For ZnCd5Te6 (P31m), the task is to tune the biaxial strain in the (0001) plane until the density is 5.97 g/cm³, within 0.01 g/cm³. Each setting is calculated with PBEsol in ABINIT. Only the settings -2, -1, 0, +1 and +2 % are available for runs.

At 0 %, the starting point, the result is 5.82 g/cm³. Our current value was too low. Physics helps here: stretching a crystal usually lowers its density. That fixes the side of the next setting, -2 %, and the run there gave 5.97 g/cm³. That result falls inside the tolerance, and the search ends after two runs.